For GaN (wurtzite), the minimum direct gap depends on the biaxial strain in the (0001) plane. Runs with PBE in the unnamed plane-wave code find the biaxial strain in the (0001) plane that gives 1.740 eV, within 0.010 eV. The available settings are -1.5, -0.75, 0, +0.75 and +1.5 %. No other setting can be run.

First run at 0 %. Result: 1.710 eV. This is too low. The direction is not yet known, so a second run is made at +0.75 %. It gives 1.643 eV.

The last step went the wrong way. The next run is at -0.75 %, on the other side. It gives 1.746 eV. This is close enough. The search stops.